For AlGaO3 (R-3), we want the thickness of a film with (0001) faces at which its minimum direct gap equals 3.73 eV within 0.02 eV. Runs with PBEsol in Quantum ESPRESSO settle this. Calculations were possible only at 4.4, 8.8, 13.3 and 17.7 Å.

We start at 13.3 Å, which gives 3.77 eV. That is too high, and one run does not tell us which way to go, so a second run follows at 17.7 Å. It gives 3.80 eV. Since the result moved away from the target, we try the other side at 8.8 Å. The result is 3.72 eV. Since the result now agrees with the target within the tolerance, no further runs are needed.